The task: find one of 12 crystals that contain yttrium whose band gap is 1.8 eV, within 0.1 eV. We calculate candidates one by one with WC in FLEUR. The geometries are those relaxed with r2SCAN, not with the method used for the values. The mean atomic mass of every candidate is already known. The table lists it.

\begin{tabular}{lr}
\hline
candidate & mean atomic mass (u) \\
\hline
Y2Ga3N5 (Immm) & 45.7 \\
NaLiY2S4 (P-1) & 42.0 \\
YNbCoAu (Amm2) & 109.4 \\
LaYAl2O6 (P-3m1) & 37.8 \\
LaYO3 (P-6m2) & 55.2 \\
KYSn2O6 (Amm2) & 46.1 \\
YRu2Si2 (I4/mmm) & 69.4 \\
YGa2InN4 (I-4) & 49.9 \\
YGa3 (Cu3Au type) & 74.5 \\
YSc2In2N5 (R3m) & 47.8 \\
YScGa2N4 (I-4) & 41.2 \\
YPd3 (Cu3Au type) & 102.0 \\
\hline
\end{tabular}

Among crystals that contain yttrium, a higher mean atomic mass mostly goes with a smaller band gap, as earlier results show. This guides our next pick.

We start with YScGa2N4. The result is 2.4 eV.

Above the target. Next comes LaYO3, with a higher mean atomic mass of 55.2 u. It gives 1.8 eV.

This is within the tolerance of the target, and the search stops after two runs.